### Crystals of space group I-4m2 screened for a target maximum zone-centre phonon frequency without LO shift

Which of 10 crystals of space group I-4m2 has a maximum zone-centre phonon frequency without LO shift of 114.40 cm⁻¹, within 20.00 cm⁻¹? We calculate the maximum zone-centre phonon frequency without LO shift for one candidate at a time. Each run uses MACE-MPA-0 in MACE 0.3.16.

We start from known values. The table shows the mean nearest-neighbour distance of each candidate, taken from earlier calculations.

```
candidate	mean nearest-neighbour distance (Å)
Si4Pb	2.4455
AlGa4As4P	2.4545
SnBiSbTe4	3.0921
ErCoAuB2	2.1954
SnSbO4	2.1093
ErNbO4	2.0399
NbAl2Ir	2.7395
ErTaO4	2.0254
Pb4TeSeS2	3.0122
ErVO4	1.9403
```

Among crystals of space group I-4m2, a larger mean nearest-neighbour distance mostly goes with a lower maximum zone-centre phonon frequency without LO shift. This is known from earlier results. It guides the choice of candidates.

The first candidate is Pb4TeSeS2. Its maximum zone-centre phonon frequency without LO shift comes out as 185.04 cm⁻¹.

We are above the target. Next is SnBiSbTe4, with a larger mean nearest-neighbour distance of 3.0921 Å. Its result is 104.85 cm⁻¹.

The result is close enough to the target. This crystal is the answer.